Calculations with PBEsol, performed in GPAW, were used to establish at which share of N replaced by P the lattice parameter b of NaNO2 (Imm2) came to 5.57 Å within a tolerance of 0.02 Å. Only the settings 0, 33.3, 66.7 and 100 % were accessible to the calculations.

Starting at 66.7 %, the calculation gave a value of 5.71 Å. The value was above the target. To establish the direction of change, a second run was made at 100 %, and it gave 5.82 Å.

Drawing a straight line through the two most recent results gave an estimate of about 24 %. At 33.3 %, the nearest setting available, the value was 5.58 Å. This value satisfied the tolerance set for the target, and the search finished after three runs in total.